# Search among crystals of space group R3m for a target band gap

We search 10 crystals of space group R3m for a band gap of 0.18 eV, within 0.03 eV. Each candidate is calculated in turn with LDA in CP2K. Relaxation of the structures was done earlier with r2SCAN, not with the method used here.

The candidates and their known mean atomic mass are listed here.

```
candidate,mean atomic mass (u)
CdPb4Te4S,148
CrCuS2,45
CaZrNi2Sb2,82
ZnHg4Te5,151
AlGa4Sb4N,81
Al2B3N5,16
Ti3Cu7Mo3,67
Ga3In2SbAs4,86
Sc2Al3In2N7,36
AlGa4As4N,62
```

For crystals of space group R3m, a higher mean atomic mass mostly goes with a smaller band gap. The choice of candidate follows this. AlGa4Sb4N is calculated first. The band gap is 0.00 eV. To bring the value up, a crystal with a lower mean atomic mass is chosen. This is Ti3Cu7Mo3 (67 u), which gives 0.00 eV. This is too low. A crystal with a lower mean atomic mass is next: AlGa4As4N, with 62 u. It gives 0.00 eV. Too low. Next is CrCuS2, whose mean atomic mass is lower at 45 u. The result is 0.19 eV. This meets the target of 0.18 eV. The search ends here.